**Crystals of two elements screened by Fermi velocity**

Among 11 crystals of two elements, one is sought whose Fermi velocity lies within 0.30 ×10⁵ m/s of 3.80 ×10⁵ m/s. Each candidate is calculated in turn with SOGGA in VASP.

Earlier calculations give the following values of mean nearest-neighbour distance for the candidates.

| candidate | structure | mean nearest-neighbour distance (Å) |
|---|---|---|
| PdSn | NiAs type | 2.714 |
| Cd2Pt | antifluorite | 2.735 |
| Nb3Mo | Fm-3m | 2.788 |
| Ta3W | Fm-3m | 2.805 |
| PtRu | P4/nmm | 2.637 |
| Nb3W | Fm-3m | 2.794 |
| PtSn | NiAs type | 2.720 |
| MnSe | NiAs type | 2.568 |
| CdO | rock salt | 2.348 |
| TiSi | Cmcm | 2.451 |
| PdTe | NiAs type | 2.768 |

For crystals of two elements, previous results show that the Fermi velocity is mostly higher where the mean nearest-neighbour distance is larger. The next candidate is chosen with this in mind.

First to be calculated is Nb3W, with 6.11 ×10⁵ m/s. Too high. Moving to a smaller mean nearest-neighbour distance, the search takes PtRu, whose mean nearest-neighbour distance is 2.637 Å, and obtains 5.43 ×10⁵ m/s. Since the value lies above the target, MnSe is chosen for its smaller mean nearest-neighbour distance of 2.568 Å. Its result is 3.91 ×10⁵ m/s. The crystal sought has thus been found, and the search is complete.